Here is a search problem. Which of these 12 sheets that contain phosphorus has an ionisation energy of 6.726 eV to within 0.080 eV? We answer it with GPAW 26.7.0 at the HSE06@PBE level, one candidate after another. Before these calculations, the crystal structures had been relaxed with PBE+D3(BJ). We start from the band gap of the candidates, which earlier calculations provide:

\begin{tabular}{lrr}
\hline
candidate & form & band gap (eV) \\
\hline
Al2PCl & single layer & 1.24 \\
AsPS3 & single layer & 3.01 \\
SiGeP2 & single layer & 2.39 \\
AsPO4 & 3 layers & 5.87 \\
ZrP2H2O6 & single layer & 6.42 \\
NbInP2Br2 & single layer & 0.84 \\
SiGe5P6 & 2 layers & 1.34 \\
Pd3P2S8 & 3 layers & 2.63 \\
AlB3P2N2 & single layer & 2.68 \\
SiP & 2 layers & 2.11 \\
LiPH2O2 & single layer & 6.81 \\
ZnPS3 & 3 layers & 3.22 \\
\hline
\end{tabular}

For sheets that contain phosphorus, earlier results show the band gap and the ionisation energy mostly rising together, so a larger band gap suggests a higher ionisation energy. That guides our choice.

1. As a first try we take SiGeP2. The calculated ionisation energy is 6.035 eV.
2. Since the result is too low, ZnPS3 comes next. Its band gap of 3.22 eV is larger. The calculation gives 6.700 eV.

The result is close enough, so the search can stop here with this crystal.